To identify a crystal with a volume per atom of 12.909 Å³ (tolerance 0.200 Å³) among 10 crystals of three elements, PET-MAD-S 1.6 calculations were run in UPET for one candidate at a time. For all candidates, the mean atomic mass had been determined previously. The values are listed below.

```
candidate           mean atomic mass (u)
NbMo2N3 (P6_3/mmc)                  54.5
Al2CuPd (P-3m1)                     56.0
Lu2InN3 (I4/mmm)                    84.5
Ti5NbN6 (C2/m)                      34.7
Ge2SiN4 (P2_1/m)                    32.8
Mg2Zn3O5 (I-4m2)                    32.5
YScN2 (C2)                          40.5
Ca3MgF8 (Pm-3m)                     24.7
CoBiTe (P2/m)                      131.8
Ge2SnC3 (Imm2)                      50.0
```

The choice was guided by earlier results for crystals of three elements, in which a higher mean atomic mass mostly went with a larger volume per atom.

1. For Mg2Zn3O5, the first crystal calculated, the result was 11.819 Å³.
2. The next candidate, YScN2, was chosen for its higher mean atomic mass of 40.5 u, because the previous value was too low. It gave 13.059 Å³.

This matched the target of 12.909 Å³ within the tolerance, so this crystal was the one being looked for.